Calculations with PET-MAD-S 1.6 in UPET are used to determine the pressure at which the density of ScAl2GaN4 (P-42m) equals 4.119 g/cm³, within a tolerance of 0.010 g/cm³. Only the settings 0, 5, 10 and 15 GPa can be used in the calculations.

We begin at 0 GPa and obtain 4.008 g/cm³.

The value obtained so far is too low. Since pressure raises the density, the next run uses 5 GPa, which gives 4.114 g/cm³. With this value the target of 4.119 g/cm³ is met within the tolerance, and the search is finished.